For HfNi2Si2 (I4/mmm), the mean nearest-neighbour distance should come to 2.3686 Å, within 0.0006 Å, and the task is to find the strain along [001] under uniaxial stress that does this. Calculations are made with PBEsol in VASP. For reference, the settings that can be run are -2, -1, 0, +1 and +2 %. Values in between cannot be computed directly.

I start at 0 %, which gives 2.3650 Å. The value so far is too low. Since stretching a crystal usually moves its atoms apart, the next run moves to +1 %, which gives 2.3676 Å.

Still short of the target in the same direction. The run at +2 % gives 2.3705 Å. No setting reaches the target of 2.3686 Å within the tolerance. The neighbouring settings +1 % and +2 % give results on either side of it, but neither is close enough. The closest is +1 %, with 2.3676 Å. A straight line between the two results reaches the target at about +1.3 %.